Finding the share of Zn replaced by Mg that gives Zn4Cd4Te5Se3 (Pm) a chosen mean nearest-neighbour distance

Calculations with PET-OMat-S in UPET are used to find the share of Zn replaced by Mg at which Zn4Cd4Te5Se3 (Pm) has a mean nearest-neighbour distance of 2.639 Å. A deviation of up to 0.004 Å is accepted. The available settings are 0, 25, 50, 75 and 100 %, and no others can be run.

The first run, at 100 %, gives 2.713 Å. The result of the first run, taken at an end of the available settings, is too high. This leaves the settings on one side only. With 75 %, the calculation gives 2.688 Å. A linear estimate from the last two runs points to about 26 %. The closest setting on offer is 25 %. It gives 2.641 Å. This result is close enough to the target, so no further run is needed.